**Which of the gold-doped crystals has the wanted change in volume per atom**

Which of 13 gold-doped crystals reaches a change in volume per atom of 3.0 %, within 0.2 %? PBEsol calculations in the unnamed code test one candidate at a time.

The table lists the distance to the site's neighbours of each candidate, as known from earlier calculations.

```json
[
  {"candidate": "ZnGa2S4", "crystal structure": "P-42m", "defect": "Au-doped, cell of 28 atoms", "mean distance to neighbours (Å)": 2.4257},
  {"candidate": "Si3N4", "crystal structure": "P31c", "defect": "Au-doped, cell of 28 atoms", "mean distance to neighbours (Å)": 2.0669},
  {"candidate": "GaAs", "crystal structure": "wurtzite", "defect": "Au-doped, cell of 36 atoms", "mean distance to neighbours (Å)": 2.4838},
  {"candidate": "Al2Cu3Pt5", "crystal structure": "C2/m", "defect": "Au-doped, cell of 30 atoms", "mean distance to neighbours (Å)": 2.7166},
  {"candidate": "ZnCu2SiTe4", "crystal structure": "I-42m", "defect": "Au-doped, cell of 32 atoms", "mean distance to neighbours (Å)": 2.6857},
  {"candidate": "Cd3Hg3Te5S", "crystal structure": "Cm", "defect": "Au-doped, cell of 36 atoms", "mean distance to neighbours (Å)": 2.6517},
  {"candidate": "PdSe", "crystal structure": "P4_2/m", "defect": "Au-doped, cell of 32 atoms", "mean distance to neighbours (Å)": 2.4955},
  {"candidate": "InAg3", "crystal structure": "Cu3Au type", "defect": "Au-doped, cell of 32 atoms", "mean distance to neighbours (Å)": 2.9297},
  {"candidate": "NiSi", "crystal structure": "Pmmn", "defect": "Au-doped, cell of 32 atoms", "mean distance to neighbours (Å)": 2.5783},
  {"candidate": "Mg2Pd3O8", "crystal structure": "P6_3mc", "defect": "Au-doped, cell of 26 atoms", "mean distance to neighbours (Å)": 2.1133},
  {"candidate": "ZnCdSi2As4", "crystal structure": "I-4", "defect": "Au-doped, cell of 64 atoms", "mean distance to neighbours (Å)": 2.5133},
  {"candidate": "PdPtTe4", "crystal structure": "P2/m", "defect": "Au-doped, cell of 24 atoms", "mean distance to neighbours (Å)": 2.7956},
  {"candidate": "Pb7Se2S5", "crystal structure": "P-1", "defect": "Au-doped, cell of 28 atoms", "mean distance to neighbours (Å)": 2.8956}
]
```

For gold-doped crystals, earlier results suggest that the change in volume per atom is mostly smaller where the distance to the site's neighbours is larger, so the choice follows the distance to the site's neighbours.

1. The search starts with Au-doped Al2Cu3Pt5, which gives 0.6 %.
2. To go up, the next choice is Au-doped Mg2Pd3O8, whose distance to the site's neighbours of 2.1133 Å is smaller. It gives 1.3 %.
3. The result is too low. Next comes Au-doped Si3N4, whose distance to the site's neighbours is smaller (2.0669 Å). It gives 2.9 %.

With this result the search has found its crystal, after three runs.